This section records a search among 11 crystals that contain oxygen for one with an elastic constant C44 of 33.0 GPa, with a tolerance of 3.0 GPa. Candidates are calculated one after another with PBEsol using SIESTA.

For each candidate, the formation energy is already known from previous calculations and is tabulated below.

| candidate | structure | formation energy (eV/atom) |
|---|---|---|
| BaNbO3 | cubic perovskite | -3.18 |
| Li3BiO4 | I-42m | -1.53 |
| BiO2 | fluorite | -0.96 |
| K3IO | Pm-3m | -1.46 |
| Zn4TeO7 | F-43m | -1.18 |
| NaTaO2 | P6_3/mmc | -2.40 |
| Ca2TaAlO6 | Fm-3m | -3.25 |
| Cu3IO | Pm-3m | -0.08 |
| ScGaCu2O4 | P-3m1 | -1.90 |
| MgMnO2 | P3m1 | -2.07 |
| HfNbO4 | I-4m2 | -3.14 |

In earlier results for crystals that contain oxygen, a lower elastic constant C44 was mostly found where the formation energy was higher. This relation, limited to crystals that contain oxygen, is used to select candidates.

The search starts with NaTaO2, which gives 80.7 GPa. This is too high, so the next candidate has a higher formation energy: BiO2, with -0.96 eV/atom. It gives 33.6 GPa. This is the crystal sought, as its value is close enough to 33.0 GPa.